At which biaxial strain in the (001) plane the volume per atom of GeO2 (P4_2/mnm) comes to 10.00 Å³, within 0.02 Å³, is settled here by calculations with PBE in VASP. Within this work, runs are possible at -1.6, -0.8, 0, +0.8 and +1.6 % and at no other settings.

First, 0 % is tried, giving 9.89 Å³. It is known that stretching a crystal usually gives it more volume. With the present value too low, the next run therefore uses +0.8 %, which yields 10.00 Å³. Here the tolerance is met, and the search stops after two runs in total.